Here the task is to tune the share of Ir replaced by Pt until the lattice parameter c of Ti2Co3Ir3 (R-3m) is 12.889 Å, within 0.009 Å. The runs are done with MACE-MPA-0 in MACE 0.3.16. The available runs cover 0, 33.3, 66.7 and 100 %, and no other settings.

We start at 0 % and get 12.849 Å. Our first run sat at the end of the range of settings, and its value came out too low. Only settings on one side remain, so we try 33.3 % next, which gives 12.891 Å. That meets the target of 12.889 Å within the tolerance, and the search ends.